## Search over share of Zn replaced by Ga for a target maximum gap near the Fermi level of Zn4SeS3 (Pm)

The aim was to find the share of Zn replaced by Ga at which the maximum gap near the Fermi level of Zn4SeS3 (Pm) reached 0.8 eV, within 0.1 eV. Each run was a WC calculation in SIESTA 5.4.2. Runs were possible only at 0, 6.25, 12.5 and 25 %.

The starting point was 6.25 %, where the value came out as 1.5 eV. The result lay above the target, and a second point was needed to find the direction. At 0 % the value was 1.9 eV. A straight line through the last two runs reached the target at about 17.2 %. The nearest available setting was 12.5 %, which gave 1.2 eV. From the last two runs, a linear estimate placed the target near 19.6 %. The closest setting that could be used was 25 %, where the value was 0.8 eV. This met the target within the tolerance. In all, four runs were made.